This section determines the biaxial strain in the (001) plane at which the in-plane stress of B3Sb2As (Imm2) equals 2.242 GPa to within 0.200 GPa, using MACE-MPA-0 calculations in MACE. Calculations can be carried out only at -1.5, -0.75, +0.75 and +1.5 %.

The search begins at -1.5 %, where the value is -2.352 GPa. The current value is too low. It is known that more stretching needs more tensile stress. The search therefore moves to -0.75 %, which yields -1.155 GPa.

A linear estimate from the last two runs gives about +1.38 %. Since +1.5 % is the nearest available setting, it is used next, yielding 2.234 GPa. Since this is within the tolerance, the search terminates here, having required three runs.